Among 16 crystals of three elements, we looked for an effective electron mass of 0.39 mₑ, within 0.02 mₑ. The effective electron mass was computed with LDA in PySCF 2.15.1 for one candidate at a time. The structures used here had been relaxed with PBE+D3(BJ). For each candidate, the minimum direct gap is known from earlier calculations, as shown in the following table.

| candidate | structure | minimum direct gap (eV) |
|---|---|---|
| Ga3InS4 | P3m1 | 0.99 |
| Hf3TeS5 | R3 | 1.05 |
| In2Se2S | Cm | 0.55 |
| W2TeSe3 | P2_1/m | 0.98 |
| ZnCdCl4 | P2/m | 3.33 |
| SiGeN2 | P3m1 | 1.42 |
| WMoSe4 | Pmma | 1.05 |
| Mo4Se3S5 | P3m1 | 0.79 |
| PtSnS4 | P-3m1 | 1.22 |
| HgIBr | P-4m2 | 0.73 |
| MoTeSe | P6_3mc | 1.32 |
| WMoS4 | P-6m2 | 1.51 |
| ZnPbSe2 | R3m | 0.67 |
| As2Se2S | Cm | 0.76 |
| Sn3Se5S | P3m1 | 0.71 |
| WMo3S8 | P-6m2 | 1.55 |

The choice of candidates followed a trend from earlier results for crystals of three elements. In these, the minimum direct gap and the effective electron mass mostly rise together.

We began with SiGeN2, which gives 0.50 mₑ. The value is too high. The next candidate, Ga3InS4, has a smaller minimum direct gap of 0.99 eV and gives 0.15 mₑ. The linear estimate for the minimum direct gap is 1.28 eV. Among those left, MoTeSe is closest, at 1.32 eV. Its value is 0.49 mₑ. A straight line through the last two results points to a minimum direct gap near 1.22 eV. The nearest candidate left is PtSnS4 (1.22 eV), and it gives 0.38 mₑ. It is therefore the crystal we were looking for. The search took four runs.